# Candidates with a given band gap from crystals of three elements

Among 13 crystals of three elements, one with a band gap within 0.1 eV of 2.7 eV is sought. Calculations with PBEsol in VASP 6.6.1 are run for one candidate at a time. Listed below is the volume per atom of the candidates, as found in earlier calculations.

```
candidate                   volume per atom (Å³)
Mg2BiAs2 (Immm)                             22.4
K2AuH3 (P1)                                 22.2
MgAu2Se2 (I4/mmm)                           21.0
Ga3InP4 (P-43m)                             21.4
VZn7Te8 (F-43m)                             28.2
CsPb2Br5 (I4/mcm)                           33.5
Al3GaO6 (Cm)                                 9.7
BaTiO3 (R3m)                                12.8
Na3TeH (Pm-3m)                              20.9
CsPbBr3 (cubic perovskite)                  40.7
KMgF3 (R-3m)                                12.7
Al5Ga3N8 (Cm)                               10.8
CdHg7Te8 (F-43m)                            34.6
```

Earlier results for crystals of three elements show that those with a larger volume per atom mostly have a smaller band gap. This guides the choice of candidates.

The first candidate is K2AuH3, and its band gap comes out as 1.7 eV. Since the value is below the target, a candidate with a smaller volume per atom is chosen: Na3TeH, at 20.9 Å³. Its result is 2.7 eV. The search ends here, since this crystal meets the target of 2.7 eV.